The question is this. At which thickness of a film with (11-20) faces does the density of states near the Fermi level of TaN (WC type) reach 0.498 states/eV per atom, within 0.004 states/eV per atom? Calculations with PBE in GPAW will answer it. Before these calculations, all structures were relaxed with PBEsol. Only the settings 5.9, 7.3, 8.8 and 10.2 Å can be computed. Values between them are not available.

We begin at 5.9 Å. The result is 0.552 states/eV per atom. The value from the first run is too high. That run used the outermost setting, so nothing lies further in that direction. We therefore turn to 8.8 Å, and obtain 0.500 states/eV per atom. The target of 0.498 states/eV per atom is thus met. The search required two runs.